For Al3Ga4As6P (R3m), the pressure giving a band gap of 0.86 eV, to within 0.01 eV, was sought through a series of calculations with PBEsol in VASP 6.6.1. The runs were restricted to the following settings: 0, 1.5, 3 and 6 GPa.

At 0 GPa, the starting point, the result was 0.77 eV.
The value from the first run was too low, and that run had already used a setting at the limit of the range. This left settings on one side only. The run with 1.5 GPa gave 0.87 eV.
This was within the tolerance, and the search ended.
Interpolated between the runs, 0.86 eV itself would have been obtained at about 1.35 GPa.